One candidate at a time, the elastic constant C13 of 8 crystals that contain gallium is calculated with SevenNet-0+D3(BJ) in SevenNet 0.13.0 until one comes to 33 GPa, within 5 GPa. Earlier calculations give the mean nearest-neighbour distance of each candidate:

```
candidate           mean nearest-neighbour distance (Å)
YAl2GaN4 (P-42m)                                  1.978
AlGaIn2S6 (P-6m2)                                 2.431
GaInCu2O4 (P-3m1)                                 1.913
Ga2In2TeSe3 (P3m1)                                2.601
Al3Ga5Se6S2 (P3m1)                                2.427
GaAlAs2 (R3m)                                     2.453
Ga4TeSeS2 (R3m)                                   2.435
ScAl2GaO6 (R3)                                    1.902
```

For crystals that contain gallium, previous results link a larger mean nearest-neighbour distance to a lower elastic constant C13 in most cases, which informs the next choice.

1. First calculated: AlGaIn2S6, at 58 GPa.
2. Since the value is above the target, a candidate with a larger mean nearest-neighbour distance follows: Ga2In2TeSe3, at 2.601 Å. Result: 13 GPa.
3. Linear estimate: mean nearest-neighbour distance about 2.525 Å. Nearest remaining candidate: GaAlAs2, at 2.453 Å. Result: 44 GPa.

Outcome: none. Interval for the mean nearest-neighbour distance, from the results and the search rule: 2.453 Å to 2.601 Å. Untried candidates in that interval: none. Closest result: GaAlAs2, 44 GPa.